# Matching a target mean nearest-neighbour distance in Ga3In2SbAs4 (I-4m2) by varying the strain along [100] under uniaxial stress

This search looks for the strain along [100] under uniaxial stress that brings the mean nearest-neighbour distance of Ga3In2SbAs4 (I-4m2) to 2.5352 Å, with a tolerance of 0.0005 Å, using PET-OMAD-S calculations run in UPET 0.3.1. The calculations are restricted to the following settings: -1, 0, +1 and +2 %.

At 0 %, the starting point, the result is 2.5408 Å. Because stretching a crystal usually moves its atoms apart, a result that is too high tells us which side of the range to try next. We therefore choose -1 % and obtain 2.5351 Å. This lies within the tolerance, which completes the search. Between the runs, the interpolated setting for exactly 2.5352 Å is about -0.98 %.